## A search among crystals that contain hydrogen for a given density

Which of 14 crystals that contain hydrogen has a density of 5.1 g/cm³, within 0.5 g/cm³? To find out, we calculate the density for one candidate after another with PBE in the unnamed code. For guidance, the table below gives the known mean atomic mass of each candidate.

| candidate | structure | mean atomic mass (u) |
|---|---|---|
| Mg8H | P-6m2 | 22 |
| Be2H3 | R-3m | 4 |
| Ti3H2 | R-3m | 29 |
| TaH | Pnma | 91 |
| Ga2H | rutile | 47 |
| Na2H5 | Cmm2 | 7 |
| Ba8H | Fm-3m | 122 |
| TaH | WC type | 91 |
| SnH5 | I4/mmm | 21 |
| Cu2H3 | C2 | 26 |
| Mo3H | Im-3m | 72 |
| Rb2H | P4/nmm | 57 |
| SnH | I4/mmm | 60 |
| CaH5 | C2 | 8 |

To pick candidates, we rely on what earlier results for crystals that contain hydrogen show: those with a higher mean atomic mass mostly also have a higher density. The search begins with Mg8H, at 1.7 g/cm³. Below target. A candidate with a higher mean atomic mass is taken: Ga2H, mean atomic mass = 47 u, giving 5.0 g/cm³. This crystal meets the tolerance, and the search closes after two runs.